To determine at which pressure the density of In5AsP4 (I-4) comes to 4.778 g/cm³ (within 0.020 g/cm³), we performed a series of PBE+D3 calculations with SIESTA 5.4.2. Runs can be carried out only at 0, 2, 4 and 6 GPa, with no intermediate settings.

Starting at 2 GPa, we obtain 4.935 g/cm³.

It is known that pressure raises the density. As the value reached so far is too high, the search moves to the side this points to, where 0 GPa gives 4.785 g/cm³.

The result lies close enough to 4.778 g/cm³ to fall within the tolerance, and no further runs are needed.